The aim is to find the strain along [1-100] under uniaxial stress at which the density of KScO2 (R-3m) reaches 3.75 g/cm³, within 0.01 g/cm³. This is determined by calculations with LDA in SIESTA. Runs can be performed at -3, -1.5, 0, +1.5 and +3 %, and at no other setting.

The search starts at 0 %, with a result of 3.72 g/cm³.

It is known that stretching a crystal usually lowers its density. As the value was too low, the search moved to -1.5 %, and the result was 3.75 g/cm³.

The result agrees with the target of 3.75 g/cm³ within the tolerance, so no further runs were made.